Question: which of 8 crystals of space group P3_221 reaches a band gap of 1.2 eV, within 0.3 eV? I answer it one calculation at a time, with HSE06@PBE in GPAW. Before computing the values, I relaxed the structures with r2SCAN.

The mean atomic mass is known in advance for all candidates:

```
candidate  mean atomic mass (u)
HfO2                         70
S                            32
GeO2                         35
HgTe                        164
Te                          128
CO2                          15
SnO2                         50
SiO2                         20
```

Earlier results for crystals of space group P3_221 show that those with a higher mean atomic mass mostly have a smaller band gap. I use this to choose candidates.

I begin with S and get a band gap of 3.3 eV. The result is above the target, so the next pick has a higher mean atomic mass. That is SnO2, with 50 u, and it gives 3.4 eV. Against expectation, SnO2 ends up further from the target. Other things besides the mean atomic mass matter. I carry on. Since the value exceeds the target, the next candidate should have a higher mean atomic mass. I chose HfO2 (70 u) and obtained 6.0 eV. The result for HfO2 moved away from the target, against the rule of thumb. So the mean atomic mass is not all that counts. I continue. Since the value exceeded the target, the next candidate had a higher mean atomic mass. This was HgTe (164 u), which gave 1.1 eV. This crystal meets the target. Done after four runs.